Searching point defects in crystals that contain selenium for a target change in volume per atom

The aim is to find, among 14 point defects in crystals that contain selenium, one with a change in volume per atom of -1.7 % (tolerance 0.3 %). Candidates are calculated one by one using PBEsol in the unnamed code. The table below lists the distance to the site's neighbours of each candidate, taken from earlier calculations.

```
candidate    crystal structure                      defect  mean distance to neighbours (Å)
Zn5TeSe4                 I-4m2                      20% Sb                             2.97
Zn2SeS                    P3m1  Li-doped, cell of 36 atoms                             2.41
BaScCuSe3                 Cmcm                      25% Pb                             2.80
Cd2SnSeS2                 I4mm  Al-doped, cell of 30 atoms                             2.50
Cs2NbCuSe4                Fddd                    16.7% Zn                             2.44
Bi2SeO2                 I4/mmm  Cr-doped, cell of 25 atoms                             1.91
TiSnSe                    P3m1   P-doped, cell of 27 atoms                             2.43
TiSe                 NiAs type  Sn-doped, cell of 36 atoms                             2.74
VSeO4                   P2_1/c                    3.12% Cl                             2.36
Nb4VSe8               P6_3/mmc   I-doped, cell of 26 atoms                             2.75
Cr4InCuSe8               F-43m  As-doped, cell of 28 atoms                             2.42
Sn2Pb5Se3S4                 C2   P-doped, cell of 28 atoms                             2.85
Cd4Se3S                     Cm  As-doped, cell of 32 atoms                             2.59
Zn5Te4Se                   R3m  Au-doped, cell of 40 atoms                             2.67
```

Earlier results for point defects in crystals that contain selenium show that those with a larger distance to the site's neighbours mostly have a larger change in volume per atom, and this guided the choice of candidates.

1. The first candidate is Li-doped Zn2SeS, with a change in volume per atom of -0.2 %.
2. Too high. Moving to a smaller distance to the site's neighbours, the search takes VSeO4 with 3.12% Cl, at 2.36 Å, which returns 0.0 %.
3. VSeO4 with 3.12% Cl did not follow the expected tendency and moved away from the target, so distance to the site's neighbours is only a partial guide. Further candidates follow. As the result exceeds the target, the next candidate has a smaller distance to the site's neighbours. Cr-doped Bi2SeO2 (1.91 Å) yields -1.7 %.

That matches -1.7 % closely enough, so the search stops after three runs.